Using PBEsol in the unnamed code, we calculate the density of 10 crystals that contain arsenic in sequence until one reaches 5.23 g/cm³ within 0.10 g/cm³.

The table lists each candidate with its known mean atomic mass.

```
candidate,structure,mean atomic mass (u)
Cd2As3P,C2,80.09
Ga5AsP3N,Imm2,53.05
AlGa2InSb3As,Pm,90.18
In2BSb2As,Imm2,93.15
Al5InAs3P3,Pm,47.28
Ga3AlAs4,R3m,66.98
Ta2As3P,Cm,102.94
Al3InSbAs3,Cm,67.79
GaIn2As2P,Cm,80.03
Ca6As3P,R-3m,49.62
```

Guided by earlier results for crystals that contain arsenic, in which the density is mostly higher where the mean atomic mass is higher, the search proceeds accordingly.

For Ga5AsP3N, the first candidate, the density comes out as 4.75 g/cm³.

To raise the result, the search moves to a higher mean atomic mass with Ga3AlAs4 (66.98 u), which gives 4.90 g/cm³.

Linear estimation gives a mean atomic mass of about 97.63 u for the target. Among the candidates left, In2BSb2As lies nearest at 93.15 u, and its result is 5.94 g/cm³.

Drawing a straight line through the last two results suggests a mean atomic mass near 75.28 u. The nearest remaining candidate is GaIn2As2P (80.03 u), giving 5.26 g/cm³.

No further candidates need to be examined, since this crystal meets the tolerance.